This search covers 13 crystals of two elements. The target is a heat capacity at 300 K of 12.7 J/(K·mol of atoms), within 0.1 J/(K·mol of atoms). PBEsol calculations in VASP 6.6.1 are run for one candidate at a time. Each candidate's mean atomic mass is already known. The table below shows these values.

| candidate | structure | mean atomic mass (u) |
|---|---|---|
| CuRh3 | Cu3Au type | 93.07 |
| LaS | rock salt | 85.48 |
| SrSi | Cmcm | 57.85 |
| ScP | rock salt | 37.97 |
| TiGa3 | I4/mmm | 64.26 |
| Be2C | antifluorite | 10.01 |
| CuMo3 | Cu3Au type | 87.85 |
| RbI | CsCl type | 106.18 |
| ZrW2 | cubic Laves | 152.97 |
| ScSb | rock salt | 83.36 |
| LiIr | WC type | 99.58 |
| LaTl3 | Cu3Au type | 188.01 |
| BaPd | Cmcm | 121.88 |

For crystals of two elements, earlier results link the mean atomic mass and the heat capacity at 300 K. Where the mean atomic mass is higher, the heat capacity at 300 K is mostly higher. This guides the selection.

The first candidate is BaPd. Its heat capacity at 300 K comes out as 25.1 J/(K·mol of atoms).

The result exceeds the target. So we choose ScP, whose mean atomic mass is lower at 37.97 u. Its result is 22.3 J/(K·mol of atoms).

Too high, so we move to a lower mean atomic mass. The candidate is Be2C, at 10.01 u. The calculation yields 12.7 J/(K·mol of atoms).

This matches the target of 12.7 J/(K·mol of atoms) within the tolerance. It is the crystal that was sought.